The pressure at which AlAgO2 (P6_3/mmc) attains a given lattice parameter c

Calculations with PBEsol in VASP 6.6.1 serve to find the pressure at which the lattice parameter c of AlAgO2 (P6_3/mmc) equals 12.1532 Å within 0.0060 Å. Calculations are available only at 0, 2, 4 and 8 GPa.

At 0 GPa, the first run yields 12.1805 Å. The result is too high, and because pressure usually shortens the lattice parameters, the search moves to 2 GPa, where the value is 12.1493 Å. With this value inside the tolerance, no further runs are needed. An interpolation between the runs places exactly 12.1532 Å at about 1.75 GPa.